# A search over the pressure for the lattice parameter c of WS3 (P4/nmm)

At which pressure does the lattice parameter c of WS3 (P4/nmm) come to 5.27 Å, within 0.01 Å? This is determined here with LDA calculations carried out in SIESTA 5.4.2. The calculations are possible at the settings 0, 0.5, 1 and 2 GPa and at no others.

As a starting point, a run at 0.5 GPa yields 5.44 Å. Pressure usually shortens the lattice parameters, as is known from physics. With the current value too high, this fixes the side on which the next setting lies, and 1 GPa was therefore run. Its result was 5.38 Å.

A linear estimate from the last two points puts the target at roughly 1.92 GPa. The next run is therefore made at 2 GPa, the nearest available setting, and gives 5.27 Å. This is close enough to the target to end the search, which took three runs in total.